# Biaxial strain in the (0001) plane and the mean nearest-neighbour distance of SiC (wurtzite)

This section determines the biaxial strain in the (0001) plane at which the mean nearest-neighbour distance of SiC (wurtzite) reaches 1.881 Å, within 0.002 Å. The question is answered by calculations with PBE in VASP. Results can be obtained at -1.5, -0.75, 0, +0.75 and +1.5 %, and at no other settings.

A first calculation is carried out at 0 % and returns 1.893 Å.

It is known that stretching a crystal usually moves its atoms apart. As the value at this stage is too high, the search proceeds to -0.75 %, which gives 1.882 Å. This agrees with the target within the tolerance, so no further calculation is required.